**Strain along [111] under uniaxial stress required for a specified volume per atom in GaN (rock salt)**

For GaN (rock salt), the strain along [111] under uniaxial stress is varied until the volume per atom equals 9.69 Å³ within 0.01 Å³. Each run is a PBE calculation in ABINIT 10.8.3. Calculations can be carried out for -0.8, 0, +0.8 and +1.6 % only, and at no other setting.

Starting at +1.6 %, the calculation gives 9.86 Å³.

Status: too high. Because stretching a crystal usually gives it more volume, the search moves to +0.8 %, which yields 9.80 Å³.

From a straight line through the two latest results, the target falls at roughly -0.67 %. The closest available setting is -0.8 %. It yields 9.69 Å³.

This satisfies the tolerance, so no further runs are needed. Total: three runs.